# Matching a target effective hole mass within a set of crystals that contain cadmium

This page tracks a search through 8 crystals that contain cadmium for an effective hole mass of 0.339 mₑ within 0.030 mₑ, with each candidate calculated separately in SIESTA at the PBEsol+D3 level. The geometries were taken from an earlier relaxation with PBE.

The table below collects the minimum direct gap for every candidate, taken from earlier calculations.

<table>
<tr><th>candidate</th><th>minimum direct gap (eV)</th></tr>
<tr><td>ZnCdTeSe (Pm)</td><td>0.60</td></tr>
<tr><td>MgCd4Se5 (R3m)</td><td>0.73</td></tr>
<tr><td>Zn5CdS6 (P3m1)</td><td>1.58</td></tr>
<tr><td>Mg2ZnCdO4 (P3m1)</td><td>0.72</td></tr>
<tr><td>MgZn3Cd2O6 (C222)</td><td>0.57</td></tr>
<tr><td>Cd6SeS5 (P3m1)</td><td>0.75</td></tr>
<tr><td>Mg3CdO4 (P3m1)</td><td>1.09</td></tr>
<tr><td>Be3Cd3Se5S (P3m1)</td><td>1.02</td></tr>
</table>

Earlier results for crystals that contain cadmium show that those with a larger minimum direct gap mostly have a larger effective hole mass, and this guides which candidate to try next. The first candidate is Mg2ZnCdO4, and its effective hole mass comes out as 0.925 mₑ. That is too high, so a crystal with a smaller minimum direct gap is next: MgZn3Cd2O6, whose minimum direct gap is 0.57 eV. It gives 0.361 mₑ. This crystal therefore fulfils the search, which ends after two runs.